Goal: a band gap of 0.323 eV (within 0.020 eV) for HfSe2 (single layer), reached by changing the biaxial strain in its plane. Calculations were done with LDA in GPAW. Calculations could be set up at -0.8, 0, +0.8 and +1.6 % and at no other settings.

We started at +1.6 %, which gave 0.546 eV. After the first run at the end of the range gave too high a value, the only settings left were on one side of it. We ran 0 % next. The result was 0.333 eV. It lay within the tolerance, and the search stopped there.